**Determination of the biaxial strain in the (010) plane that sets the volume per atom of VW3 (Cmmm)**

The aim is to find the biaxial strain in the (010) plane at which VW3 (Cmmm) has a volume per atom of 15.292 Å³, within 0.020 Å³. The volume per atom is calculated with PBEsol in the unnamed plane-wave code. The available settings are restricted to 0, +0.8, +1.6 and +2.4 %.

A first calculation at 0 % gives 15.037 Å³. +0.8 % is chosen next because the value so far is too low and stretching a crystal usually gives it more volume. It gives 15.164 Å³. The last two runs define a straight line that meets the target at about +1.61 %. At +1.6 %, the nearest setting available, the result is 15.293 Å³. With this result inside the tolerance of the target, the search is complete.